I used PBEsol in VASP to find which of 11 crystals of four elements reaches a density of 5.816 g/cm³. The tolerance was 0.200 g/cm³, and each run covered one candidate. The candidates and their known mean atomic mass:

| candidate | structure | mean atomic mass (u) |
|---|---|---|
| Cs4CaPb3Br12 | Im-3m | 108 |
| Al2Ga3SbN6 | P3m1 | 39 |
| ZrHfSnS6 | P3m1 | 65 |
| Cs2LiInCl6 | R-3m | 60 |
| LaLu2YO6 | P4/mmm | 67 |
| ScNi2Se3F | P-6m2 | 60 |
| RuWCN | P6_3mc | 78 |
| Li2Ag4GeSn | P4/nmm | 80 |
| Cd2GePbAs4 | I-4 | 101 |
| Li5AgSO2 | P4/mmm | 23 |
| Mg5TeSeS3 | Cm | 42 |

Among crystals of four elements, a higher mean atomic mass mostly goes with a higher density. That is what earlier results show. It guided my choice here.

I started with Li5AgSO2, which gives 2.955 g/cm³.

The value is too low. Next came Mg5TeSeS3, with a higher mean atomic mass of 42 u. That gives 3.586 g/cm³.

That is too low. So the next candidate has a higher mean atomic mass: ZrHfSnS6, at 65 u. It gives 5.130 g/cm³.

A straight line through the last two results puts the target at a mean atomic mass of about 75 u. RuWCN comes nearest among those left, at 78 u. It gives 12.584 g/cm³.

The last two results, on a straight line, reach the target at a mean atomic mass near 66 u. Among the candidates left, LaLu2YO6 is nearest with 67 u. It comes out at 7.808 g/cm³.

The short answer is that the search found nothing. In total it took five runs. Based on what we computed and on the search rule, the mean atomic mass we need lies between 65 u and 67 u. I went through the candidates we had not tried yet. None of them has a mean atomic mass in that range. The best we got was 5.130 g/cm³, for ZrHfSnS6.